The question is at which strain along [010] under uniaxial stress the transverse strain of Si3Ge3SnC (Cm) reaches -0.202 %, within 0.030 %. This can be answered with calculations using PBE in GPAW. The set of settings is fixed at -1.5, -0.75, +0.75 and +1.5 %, and runs outside that set are not possible.

Starting at -0.75 %, the calculation gives 0.234 %. The value so far is too high. Since a crystal that is stretched in one direction usually shrinks across it, the next setting to try is +1.5 %, which gives -0.295 %. The results at -0.75 % and +1.5 % bracket the target. A run at +0.75 %, in between, gives -0.147 %. No setting hits the target. The target of -0.202 % lies between the results for +0.75 % and +1.5 %, which are neighbouring settings, but neither result is within tolerance. The closest is +0.75 %, with -0.147 %. A straight line between the two results reaches the target at about +1.03 %.